The question to be answered is at which biaxial strain in the (010) plane the volume per atom of YSc2AlN4 (C2/m) reaches 12.00 Å³, within 0.03 Å³. It is answered by calculations with MACE-MPA-0 in MACE 0.3.16. The settings at which a calculation may be performed are restricted to -1, 0, +1 and +2 %.

A starting value of 11.65 Å³ is obtained at 0 %. It is known that stretching a crystal usually gives it more volume. With the current value too low, the setting is therefore moved to +1 %, and 11.82 Å³ is obtained. A straight-line estimate from the last two runs gives approximately +2.1 %. The nearest possible setting, +2 %, is taken, and a value of 12.00 Å³ results. The result agrees with the target within the tolerance, so the search is stopped after three runs.